Search over 12 films that contain molybdenum for a surface energy of 1.1 J/m², within 0.1 J/m². Method: PBE. Program: Quantum ESPRESSO. One candidate per run. Known mean nearest-neighbour distance, taken from earlier calculations, per candidate:

| candidate | crystal structure | film | mean nearest-neighbour distance (Å) |
|---|---|---|---|
| Nb3Mo4(001) | C2/m | 21.3 Å | 2.7252 |
| HfMoN2(11-20) | P-6m2 | 3.6 Å | 2.0440 |
| MoO2(100) | P4_2/mnm | 11.7 Å | 1.9767 |
| Mo2C(001) | Pbcn | 5.2 Å | 2.0435 |
| TaMoN2(10-10) | P-3m1 | 7.5 Å | 2.1363 |
| SrMoO4(001) | I4_1/a | 6.1 Å | 1.9037 |
| WMo(010) | Cmmm | 9.0 Å | 2.6830 |
| TiMo4(110) | I4/m | 5.0 Å | 2.5321 |
| TiMo(100) | Cmmm | 4.8 Å | 2.5829 |
| Nb2MoCN2(11-20) | P-6m2 | 4.4 Å | 2.0877 |
| WMoSi2Ge2(010) | Cmmm | 12.1 Å | 2.5915 |
| NbMo(010) | Cmmm | 11.5 Å | 2.7418 |

Trend for films that contain molybdenum: larger mean nearest-neighbour distance, mostly higher surface energy. Used to guide the search. TiMo4(110) is calculated first. It gives 3.1 J/m². Above the target. A smaller mean nearest-neighbour distance is needed, so SrMoO4(001) comes next, with 1.9037 Å. Its result is 0.4 J/m². A straight line through the last two results puts the target at a mean nearest-neighbour distance of about 2.0666 Å. Of the candidates left, Nb2MoCN2(11-20) comes nearest, with 2.0877 Å. It gives 2.6 J/m². The last two results, joined by a straight line, point to a mean nearest-neighbour distance of about 1.9622 Å. MoO2(100), at 1.9767 Å, is the closest left. It gives 1.2 J/m². This crystal meets the target. Done.